The question is which strain along [110] under uniaxial stress gives CdTe (zinc blende) a transverse strain of −0.226 %, with a tolerance of 0.050 %. Runs with bond-order in LAMMPS 22 Jul 2025 settle it. The setting must come from the list -1.6, -0.8, +0.8 and +1.6 %, as these are the only values at which a run is possible.

The first run, at −0.8 %, gives 0.243 %. The value so far is too high. Since a crystal that is stretched in one direction usually shrinks across it, the next run moves to +1.6 %, which gives −0.490 %. A straight line through the two latest runs meets the target near +0.74 %. The closest setting on offer is +0.8 %. It returns −0.244 %. After three runs, the setting +0.8 % yields −0.244 % and so meets the target.

The following table lists every run described above, in the order in which it was made.

| strain (%) | transverse strain (%) |
|---|---|
| −0.8 | 0.243 |
| 1.6 | −0.490 |
| 0.8 | −0.244 |